Setting the shortest interatomic distance of BN (zinc blende) through the choice of uniaxial strain along z

We look for the uniaxial strain along z that brings the shortest interatomic distance of BN (zinc blende) to 1.569 Å, to within 0.001 Å, with PBE calculations run in the unnamed code. Runs can be done only at -3, -2.5, -1.5, -1, -0.5, 0, +1, +1.5, +2, +2.5 and +3 %.

The first run, at +3 %, gives 1.585 Å. The current result is too high. Because stretching a crystal usually moves its atoms apart, the step goes to +1 %. It gives 1.575 Å.

A straight line through the last two results points to roughly −0.20 %. We take 0 %, the nearest setting available, and get 1.569 Å. That meets the target 1.569 Å within the tolerance. Search complete after three runs.

The following table gives every run described above, listed in the order of execution.

```
strain (%)  shortest distance (Å)
3                           1.585
1                           1.575
0                           1.569
```